Among 10 crystals of space group P-43m that contain tin, I look for a Young's modulus of 106.76 GPa within 7.00 GPa. Each candidate is calculated in turn with PBE in GPAW. For each candidate, earlier calculations provide the formation energy, which I list below.

| candidate | formation energy (eV/atom) |
|---|---|
| HfSn3C4 | 0.527 |
| K4SnS4 | -0.966 |
| Zr3TiNi4Sn4 | -0.656 |
| Hf3SnC4 | -0.002 |
| Cs4SnS4 | -1.002 |
| Si3SnC4 | 0.094 |
| Si5Sn3 | 0.141 |
| ZrTi3Ni4Sn4 | -0.573 |
| Rb4SnS4 | -0.963 |
| GeSn4C3 | 0.782 |

Earlier results for crystals of space group P-43m that contain tin show that those with a higher formation energy mostly have a higher Young's modulus. I use this trend to guide the choice of the next candidate. HfSn3C4 is calculated first and gives 168.67 GPa. Since the value is too high, the next candidate should have a lower formation energy. I take Si5Sn3 (0.141 eV/atom), which yields 101.97 GPa. This crystal matches the target of 106.76 GPa within the tolerance, so it is the one I was looking for. The search took two runs.